The aim was to find the share of Co replaced by Ni at which the longitudinal speed of sound of Ti2CoW (P4/mmm) reached 5.11 km/s, within 0.02 km/s. This was answered with PET-OMat-S calculations in UPET 0.3.1. Only the settings 0, 33.3, 66.7 and 100 % were available for the runs.

A first run at 33.3 % gave 5.08 km/s. Too low so far. One run alone could not show the direction, and a second was made at 0 %, with 5.17 km/s. Results for 0 % and 33.3 %, neighbouring settings, fell on either side of 5.11 km/s, both outside the tolerance, so no setting was found. The result for 33.3 %, 5.08 km/s, was the closest. On a straight line between the two results the target would be reached at about 22 %.